At which strain along [001] under uniaxial stress does the density of ZrTiO4 (I-4m2) reach 4.39 g/cm³, within 0.01 g/cm³? We answer this with rigid-ion Morse calculations in LAMMPS. No setting other than -3, -1.5, 0, +1.5 and +3 % can be sampled.

A first calculation at 0 % returns 4.35 g/cm³.

-1.5 % is chosen next because the value is too low and stretching a crystal usually lowers its density. This run gives 4.39 g/cm³.

The search ends at -1.5 %, where the result of 4.39 g/cm³ matches 4.39 g/cm³ within tolerance, after two runs.